# B2PN (P-4m2): search over biaxial strain in the (001) plane for a target c-axis lattice thermal conductivity at 300 K

The question was at which biaxial strain in the (001) plane the c-axis lattice thermal conductivity at 300 K of B2PN (P-4m2) came to 32.6 W/(m K), within 3.0 W/(m K). This was answered by PET-OMat-S calculations in UPET 0.3.1. Only the settings 0, +0.8, +1.6 and +2.4 % were available for runs.

The series began at +1.6 %, with a result of 49.2 W/(m K).

Since the value was too high and one run gave no direction, the next run was placed at 0 %. Result: 85.7 W/(m K).

From a straight line through the last two points, the target lay at about +2.33 %. At +2.4 %, the nearest available setting, the result was 33.4 W/(m K).

That met the target within the tolerance. The search was closed after three runs.